**Search over biaxial strain in the (0001) plane for a target volume per atom of FeCo4Ni (P3m1)**

Target: a volume per atom of 10.66 Å³ (within 0.01 Å³) for FeCo4Ni (P3m1). The biaxial strain in the (0001) plane is varied and each setting is calculated with PBEsol in GPAW. Calculations are available only at -0.5, 0, +0.5 and +1 %.

A first calculation at 0 % yields 10.58 Å³. The value so far is too low. Since stretching a crystal usually gives it more volume, the next run uses +0.5 %, which gives 10.66 Å³. With this run the target of 10.66 Å³ is reached within the tolerance, after two runs in all.